To identify which of 12 crystals of space group P6_222 has a longitudinal speed of sound of 8.44 km/s within 0.20 km/s, we compute the longitudinal speed of sound of individual candidates sequentially with MACE-MPA-0 in MACE.

Earlier calculations provide the volume per atom for every candidate, as summarised in the following table.

```
candidate,volume per atom (Å³)
VGa2,15.04
SiO2,13.98
MoSi2,13.47
CrSi2,11.90
CaSeO4,17.20
TiSi2,13.92
MoPb2,22.56
Mg2Co,17.17
Mg2Pd,19.30
CaTeO4,19.01
VSi2,12.62
NbSi2,14.68
```

Among crystals of space group P6_222, previous calculations indicate that a larger volume per atom generally accompanies a lower longitudinal speed of sound, and the selection is made accordingly.

The first candidate is Mg2Pd, with a calculated longitudinal speed of sound of 4.68 km/s. The value lies below the target. The next candidate, SiO2, has a smaller volume per atom of 13.98 Å³ and gives 8.87 km/s. A straight line through the last two results places the target at a volume per atom of about 14.53 Å³. Among the remaining candidates, NbSi2 (14.68 Å³) comes closest and gives 8.52 km/s. This identifies the crystal sought, and no further candidates need to be examined.